## Finding the pressure that gives CaC2 (I4/mmm) a chosen lattice parameter c

For CaC2 (I4/mmm), we look for the pressure at which the lattice parameter c comes to 6.31 Å, within 0.01 Å. Each run is a calculation with r2SCAN in GPAW 26.7.0. Calculations are available only at the following settings: 0, 5, 10, 15 and 20 GPa.

We start at 0 GPa and obtain 6.40 Å. The value so far is too high. Since pressure usually shortens the lattice parameters, the next setting should lie on the side this indicates, so we try 10 GPa. It gives 6.23 Å. If we draw a straight line through the last two results, it meets the target near 5.3 GPa. We run at 5 GPa, the closest setting available, and obtain 6.31 Å. This lies close enough to the target, and we stop here.